### Finding the pressure that gives Al4C3 (R-3m) a set lattice parameter c

The pressure is sought at which the lattice parameter c of Al4C3 (R-3m) comes to 24.8774 Å (tolerance 0.0500 Å). Method: PET-OMAD-S in UPET. The available settings are 0, 5, 10, 15 and 20 GPa, and no others.

First, at 15 GPa, the result is 24.2777 Å.

Because pressure usually shortens the lattice parameters, a value that is too low calls for 5 GPa. Result: 24.7182 Å.

A linear estimate puts the target at about 1.4 GPa, so 0 GPa is next and gives 24.9789 Å.

The target 24.8774 Å lies between the results for 0 GPa and 5 GPa, but neither is within the tolerance. Closest is 0 GPa, with 24.9789 Å. A straight line between the two reaches the target at about 1.9 GPa.